This part concerns Li9P2N (R-3m). Using HSE06@PBE calculations in GPAW, I search for the biaxial strain in the (10-10) plane at which its minimum direct gap is 2.33 eV, give or take 0.02 eV. The crystal structures used here had already been relaxed with PBEsol before I ran these calculations. I have set up calculations at -3, -1.5, 0, +1.5 and +3 % only. Settings between these values are not possible.

I started at +1.5 %, which gives 2.12 eV.

The value is below the target, and with a single point I cannot tell which way to move. I tried −1.5 % next and got 2.32 eV.

With that, the target of 2.33 eV is met within the tolerance, after two runs in total.